A computational search of crystals of space group I-42m for a specified minimum direct gap

This search targets a minimum direct gap of 3.47 eV, within 0.20 eV, among 9 crystals of space group I-42m. Each candidate is calculated separately with HSE06 in VASP 6.6.1. The structures used here were obtained from an earlier relaxation with PBEsol. The following table gives the known mean atomic mass of every candidate.

| candidate | mean atomic mass (u) |
|---|---|
| KScTi2O6 | 27.58 |
| In4SbAs3 | 100.73 |
| Tl2HgSiTe4 | 143.48 |
| Al4SbAs3 | 56.81 |
| ZrHf2SnO8 | 57.91 |
| CaCu2SnSe4 | 75.22 |
| KLi2AsO4 | 23.99 |
| Ga4SbAs3 | 78.18 |
| NaLaSn2O6 | 49.53 |

Guided by earlier results for crystals of space group I-42m, in which the minimum direct gap is mostly smaller where the mean atomic mass is higher, the search proceeds accordingly.

For In4SbAs3, the first candidate, the minimum direct gap comes out as 0.34 eV.

The value is too low. Next comes NaLaSn2O6, with a lower mean atomic mass of 49.53 u, giving 3.63 eV.

No further candidates need to be examined, since this crystal meets the tolerance.